Calculations with PBE, carried out in the unnamed code, are used to find the pressure that brings the change in volume per atom of HfTiS4 (P-4m2) to -4.021 %, within 0.400 %. Calculations are available only at the following settings: 4, 8, 12 and 16 GPa.

At 12 GPa, the starting point, the result is -9.959 %. The result falls short of the target. To find the direction, a second run follows at 4 GPa and yields -4.011 %. That result meets the target of -4.021 % within the tolerance, so no further runs are needed.